Finding the isotropic strain at which Mg2Si (Fm-3m) reaches a target volume per atom

The goal is to find the isotropic strain that brings the volume per atom of Mg2Si (Fm-3m) to 20.83 Å³, with a tolerance of 0.08 Å³. Each run is a PBEsol calculation in the unnamed code. Keep in mind that runs exist for -4.24, -3.79, -2.2, -0.66, -0.34 and 0 % only.

The calculation at 0 % comes out at 21.10 Å³.

We move to −0.34 %, since the value so far is too high and a stretched lattice has more volume per atom. This run gives 20.88 Å³. That meets the target of 20.83 Å³ within the tolerance, and the search ends.